The biaxial strain in the (0001) plane is sought at which MgS (P6_3mc) has a mean nearest-neighbour distance of 2.411 Å within 0.002 Å. Each run is an LDA calculation in VASP. Runs can be performed at -2.4, -1.2, 0, +1.2 and +2.4 % and at no other setting.

The first run, at −2.4 %, gives 2.400 Å. Because stretching a crystal usually moves its atoms apart, a value that is too low calls for a move to −1.2 %. That setting gives 2.412 Å.

The result is within the tolerance, so the search stops here, after two runs. Interpolation between the runs puts exactly 2.411 Å at about −1.30 %.